## Finding the biaxial strain in the (10-10) plane that gives MnCO3 (R-3c) a target band gap

I wanted to find the biaxial strain in the (10-10) plane at which the band gap of MnCO3 (R-3c) reaches 2.617 eV, within 0.006 eV, using PBE calculations in CP2K. The geometries come from a prior relaxation with r2SCAN. The available settings are limited to -1, 0, +1 and +2 %, and I have no runs at any other value.

At +1 %, the first result was 2.604 eV. With the value too low and only one run done, I chose −1 % as a probe. It gave 2.482 eV. Wrong direction. The run at +2 %, on the other side, gave 2.635 eV. I found no setting that gives 2.617 eV within the tolerance. The settings +1 % and +2 % are adjacent, and their results lie on either side of the target without reaching it. Of the two, +1 % comes closest with 2.604 eV. Interpolating linearly, the target would be reached at about +1.4 %.